### Reaching a target electronic permittivity in MgC2 (P4_2/mnm) by adjusting the share of Mg replaced by Ca

Which share of Mg replaced by Ca gives MgC2 (P4_2/mnm) an electronic permittivity of 4.30, within 0.02? Calculations with PBEsol, carried out in the unnamed code, settle this. No settings other than 0, 25, 50, 75 and 100 % can be run.

A first run at 50 % gives 4.00. Since the value is too low and one run gives no trend, a further run follows at 25 %. It gives 4.15. Fitting a straight line through the last two runs suggests about 0 %. At 0 %, the nearest available setting, the value is 4.29. At 0 %, the value of 4.29 lies close enough to 4.30. The search is complete after three runs.